## Search for a target elastic constant C11 among crystals of space group P3m1 that contain carbon

Which of 12 crystals of space group P3m1 that contain carbon has an elastic constant C11 of 314.87 GPa, within 10.00 GPa? The elastic constant C11 is calculated for one candidate at a time with PET-OMat-S in UPET 0.3.1. For each candidate, the volume per atom from earlier calculations is as follows.

\begin{tabular}{lr}
\hline
candidate & volume per atom (Å³) \\
\hline
ZrNb3C2N2 & 11.448 \\
HfCrWC3 & 10.508 \\
TaVC2 & 12.588 \\
TiW3CN3 & 10.309 \\
Si14GeC & 19.335 \\
PtSnPb4C4 & 20.203 \\
HfNb3Mo2C3 & 13.983 \\
Si3Sn2C5 & 12.796 \\
ZrNb2CN2 & 11.590 \\
V3Al2WC2 & 12.410 \\
Si4SnPbC4 & 15.146 \\
Zr2TaSiC2 & 14.396 \\
\hline
\end{tabular}

For crystals of space group P3m1 that contain carbon, earlier results indicate that the elastic constant C11 mostly falls as the volume per atom rises: a larger volume per atom usually means a lower elastic constant C11. This informs the selection.

Calculation begins with PtSnPb4C4, whose elastic constant C11 is 133.61 GPa. To raise the result, Si4SnPbC4, with a smaller volume per atom of 15.146 Å³, is calculated next: 257.32 GPa. From the last two results, a linear estimate gives a volume per atom of about 12.793 Å³. The closest candidate left is Si3Sn2C5 (12.796 Å³), which gives 337.92 GPa. The last two results, joined by a straight line, point to a volume per atom near 13.468 Å³. Among those left, HfNb3Mo2C3 at 13.983 Å³ is closest, and it gives 380.66 GPa. HfNb3Mo2C3 moves the result away from the target, so more than volume per atom matters. To lower the result, Zr2TaSiC2, with a larger volume per atom of 14.396 Å³, is calculated next: 321.18 GPa. This meets the target of 314.87 GPa within the tolerance, so the crystal is the one looked for.